Calculations with LDA in Quantum ESPRESSO 7.5 are carried out on 11 crystals that contain carbon, one at a time, to find one with a minimum direct gap of 6.480 eV, within 0.200 eV. The atomic positions and cell parameters were fixed at the result of a preceding relaxation with PBE. The known values of mean atomic mass for the candidates are given below.

| candidate | mean atomic mass (u) |
|---|---|
| GeCO4 (C2) | 24.8 |
| LiAgCO3 (Pm) | 29.1 |
| Ti2Si3C5 (R3m) | 24.0 |
| SnC (wurtzite) | 65.4 |
| SnC (P6_3mc) | 65.4 |
| CO2 (P4_12_12) | 14.7 |
| SrCO3 (Pnma) | 29.5 |
| Y2C2N4O (C2/c) | 30.4 |
| Si4SnC5 (I-4m2) | 29.1 |
| SiC (zinc blende) | 20.0 |
| Li2CO3 (C2/c) | 12.3 |

Earlier results for crystals that contain carbon show that those with a higher mean atomic mass mostly have a smaller minimum direct gap. This relation is used to guide the choice of candidates. The first calculation is carried out for SnC (wurtzite) and yields a minimum direct gap of 0.858 eV. This is too low, so a crystal with a lower mean atomic mass is chosen next: CO2, with a mean atomic mass of 14.7 u. It gives 6.614 eV. This crystal is therefore the one sought, and the search ends after two runs.